PET-OMat-S+D3(BJ) calculations in UPET, done one candidate at a time, are used to find which of 10 cadmium vacancies in crystals that contain sulfur has a defect formation energy within 0.05 eV of 3.31 eV. The outward shift of the neighbours of each candidate is known from earlier calculations and is listed in the table below.

<table>
<tr><th>candidate</th><th>crystal structure</th><th>defect</th><th>mean outward shift of neighbours (Å)</th></tr>
<tr><td>Cd4TeSeS2</td><td>R3m</td><td>Cd vacancy (next to 1 S and 3 Se), cell of 31 atoms</td><td>-0.262</td></tr>
<tr><td>MnCdS2</td><td>R3m</td><td>Cd vacancy, cell of 27 atoms</td><td>-0.182</td></tr>
<tr><td>Cd8Te6SeS</td><td>Pmm2</td><td>Cd vacancy (next to 2 Se and 2 Te), cell of 31 atoms</td><td>-0.318</td></tr>
<tr><td>Zn3CdS4</td><td>P3m1</td><td>Cd vacancy, cell of 31 atoms</td><td>-0.205</td></tr>
<tr><td>ZnCd3S4</td><td>P3m1</td><td>Cd vacancy (site 3 of 3), −2.4% biaxial strain in the (0001) plane, cell of 31 atoms</td><td>-0.266</td></tr>
<tr><td>Cd6TeSe2S3</td><td>Cm</td><td>Cd vacancy (site 5 of 6), cell of 35 atoms</td><td>-0.130</td></tr>
<tr><td>Zn2Cd2SeS3</td><td>P3m1</td><td>Cd vacancy (site 2 of 2), cell of 31 atoms</td><td>-0.147</td></tr>
<tr><td>MgZn2CdS4</td><td>P3m1</td><td>Cd vacancy, cell of 31 atoms</td><td>-0.186</td></tr>
<tr><td>Cd5HgS6</td><td>Cm</td><td>Cd vacancy (site 1 of 5), cell of 23 atoms</td><td>-0.128</td></tr>
<tr><td>MgCd4Te4S</td><td>Cm</td><td>Cd vacancy (site 4 of 4), cell of 29 atoms</td><td>-0.430</td></tr>
</table>

The choice is guided by earlier results for cadmium vacancies in crystals that contain sulfur, in which a larger outward shift of the neighbours mostly goes with a higher defect formation energy. The first candidate is the Cd vacancy in Zn2Cd2SeS3, and its defect formation energy comes out as 3.58 eV. The result lies above the target, so we pick the Cd vacancy in MgZn2CdS4, whose outward shift of the neighbours of -0.186 Å is smaller. Its result is 3.57 eV. Because the last result is too high, the next choice is the Cd vacancy in Zn3CdS4, a crystal with a smaller outward shift of the neighbours (-0.205 Å). It gives 3.28 eV. That is within the tolerance, so the search ends with this crystal.